**Which pressure gives H2C9S2I2N2 (P-1) the wanted band gap**

For H2C9S2I2N2 (P-1), we vary the pressure and calculate the band gap with rVV10 in the unnamed plane-wave code until it meets 1.117 eV, within 0.020 eV. Only the settings 0, 2, 4 and 6 GPa are available for runs.

The first run, at 2 GPa, gives 1.236 eV. Too high, and with only one run the right direction is unclear, so we probe 6 GPa, which returns 1.042 eV. The last two runs, joined by a straight line, point to roughly 4.5 GPa. At 4 GPa, the nearest available setting, the result is 1.131 eV. The result matches the target of 1.117 eV within the tolerance, and the search stops after three runs.